This brief records a search for the number of layers that brings the band gap of WMoO4 (Cm) to 0.90 eV, to within 0.02 eV, using PBE as implemented in CP2K. All calculations start from geometries previously relaxed with PBE+D3(BJ). Results can be obtained at 1, 2, 3 and 5 layers. Intermediate or additional settings are not available.

The search begins at 2 layers, which gives 0.96 eV.
The value exceeds the target, and one run alone does not indicate the direction of change. A second run at 3 layers yields 0.89 eV.
This lies within the tolerance, and the search ends here.